Which biaxial strain in the (0001) plane gives the wanted minimum direct gap for Ga2SeS (P6_3mc)

I look for the biaxial strain in the (0001) plane that gives Ga2SeS (P6_3mc) a minimum direct gap of 1.860 eV, within 0.030 eV. Method: r2SCAN, run in GPAW. Before computing the values, I relaxed the structures with PBE+D3(BJ). Only -0.75, 0, +0.75 and +1.5 % can be computed, so I stay with those.

First run, at +1.5 %: 1.333 eV. I started at one end of the available settings and the value was too low. Every remaining setting lies on one side. With 0 % the value is 1.683 eV. A linear estimate gives about -0.76 %. I take -0.75 %, the nearest setting, and get 1.870 eV. This result is within the tolerance, so no further runs are needed.